We want the thickness of a film with (100) faces at which VO2 (P4_2/mnm) has a work function of 5.445 eV, with a tolerance of 0.020 eV. Each run is a PBEsol calculation in GPAW. The available settings are 4.5, 6.8, 9.1 and 11.3 Å. Values between them cannot be run.

At 9.1 Å, the first run gives 5.738 eV.

The result is too high, and one point does not give a direction. A second run at 4.5 Å gives 5.439 eV.

The result meets the target of 5.445 eV within the tolerance. The search stops here.